At which biaxial strain in the (010) plane does the volume per atom of Ni2Pd2Si3Ge (Pm) come to 13.78 Å³? The tolerance is 0.01 Å³. Runs are done with MACE-MPA-0 in MACE 0.3.16. Calculations can be done for -3.6, -2.4, -1.2 and 0 % and for no other settings.

Run 1, at 0 %: 13.84 Å³.

The result is too high. From physics, stretching a crystal usually gives it more volume. That points to −1.2 % as the next setting. −1.2 % gives 13.78 Å³. This is close enough. The search is complete after two runs.